### Biaxial strain in the (001) plane and the maximum zone-centre phonon frequency without LO shift of ZrH (P4_2/mmc)

The task is to find the biaxial strain in the (001) plane that brings the maximum zone-centre phonon frequency without LO shift of ZrH (P4_2/mmc) to 1330.4 cm⁻¹. A deviation of up to 1.0 cm⁻¹ is accepted. We use r2SCAN in VASP. Only the settings -0.8, 0, +0.8 and +1.6 % are available for runs.

At 0 %, the first run yields 1320.3 cm⁻¹. The value is too low. A single run gives no direction, so we try +1.6 %. The result is 1303.3 cm⁻¹.

The last two runs define a straight line. It meets the target near -0.95 %. The nearest setting we can use is -0.8 %, which gives 1331.1 cm⁻¹. The value falls within the tolerance. The search took three runs in all.